This search seeks the strain along [100] under uniaxial stress at which the transverse strain of Ti4CN (I-4m2) equals 0.24 % within 0.04 %, computed with LDA in CP2K. The accessible settings are restricted to -2, -1, +1 and +2 %.

The run at +2 % returns -0.44 %. The result so far is too low. Given that a crystal that is stretched in one direction usually shrinks across it, -1 % is run next and yields 0.22 %. With this result within tolerance, the search for 0.24 % ends.